Finding the thickness of a film with (11-20) faces at which WN (WC type) reaches a target mean nearest-neighbour distance

The goal is a mean nearest-neighbour distance of 2.0972 Å for WN (WC type), within 0.0030 Å, by adjusting the thickness of a film with (11-20) faces. The runs below were done with MACE-MPA-0 in MACE. Runs can be set up at 5.7, 7.2, 8.6 and 10 Å, but not at any setting other than these.

I started at 5.7 Å, which gives 2.0582 Å. At an end of the range, the first value was too low. There is nothing further out to try, so the search steps inward to 8.6 Å, where the value is 2.0986 Å. That falls within the tolerance around the target, which ends the search.